A search over crystals of three elements for a chosen effective hole mass

Here the question is which crystal among 13 crystals of three elements reaches an effective hole mass of 1.40 mₑ, within 0.05 mₑ. We calculate the effective hole mass candidate by candidate with r2SCAN in VASP. The following table shows the band gap for each candidate, as obtained in earlier calculations.

```
candidate,structure,band gap (eV)
Hf3SnS8,P2,0.534
YAlN2,P4/nmm,0.775
Zn5HgS6,Pm,1.784
CrAg2O4,Cmcm,1.100
ZnAu2O4,I4_1/a,1.638
Mg4AsBr5,P-62m,2.402
WPbO4,I4_1/a,3.570
BaSrS3,I4_1md,1.813
TlBO3,R-3c,1.176
Mg4PdO6,R-3c,2.492
Mg5ZnTe6,P31m,2.809
HgPb3S4,P3m1,1.026
Ga3As2P,Cc,1.393
```

For crystals of three elements, earlier results suggest that a larger band gap mostly goes with a larger effective hole mass. This trend helps us decide which candidate to try next.

1. The first candidate is Mg5ZnTe6, and the calculation gives 0.46 mₑ.
2. Because the value is below the target, we look for a larger band gap and take WPbO4 (3.570 eV). Its result is 1.42 mₑ.

This is the crystal we wanted, found after two runs.